At which strain along [11-20] under uniaxial stress does W2SeS3 (P3m1) have a volume per atom of 17.567 Å³, within 0.020 Å³? To find out, we run GFN1-xTB calculations in tblite 0.8.0 at several settings. Calculations are available only at 0, +1, +2 and +3 %, so the answer has to be chosen from among these settings.

A first calculation at 0 % yields 17.442 Å³.

As the value we have is too low, we use the fact that stretching a crystal usually gives it more volume to decide where to go next. This points to +2 %, for which the calculation gives 17.679 Å³.

Taking the last two runs as points on a straight line puts the target at roughly +1.1 %. Running at +1 %, as near to that as the settings allow, gives 17.563 Å³.

Since this lies within the tolerance of the target value, we stop here, having made three runs in total.